Among 8 crystals of space group P6_3/m, a crystal with an effective electron mass of 0.45 mₑ, within 0.03 mₑ, was sought. Candidates were calculated one after another using r2SCAN in VASP 6.6.1.

Earlier calculations had already given minimum direct gap for every candidate. These values are listed below.

```
candidate  minimum direct gap (eV)
Si3N4                         5.20
BiBr3                         3.28
Ge3N4                         2.61
BiCl3                         3.64
SiSb2O7                       2.58
Sn3N4                         0.54
YCl3                          4.50
Si3As3N                       1.51
```

Candidates were picked using a trend seen in earlier results for crystals of space group P6_3/m, where those with a larger minimum direct gap mostly showed a larger effective electron mass.

Starting with Sn3N4, the result was 0.11 mₑ. Being too low, the value called for a crystal with a larger minimum direct gap. Si3As3N, at 1.51 eV, was chosen and gave 0.30 mₑ. The last two results, joined by a straight line, suggested a minimum direct gap of about 2.28 eV. The next run was therefore for SiSb2O7, at 2.58 eV, and gave 0.44 mₑ. The tolerance was met with this crystal, and the search ended.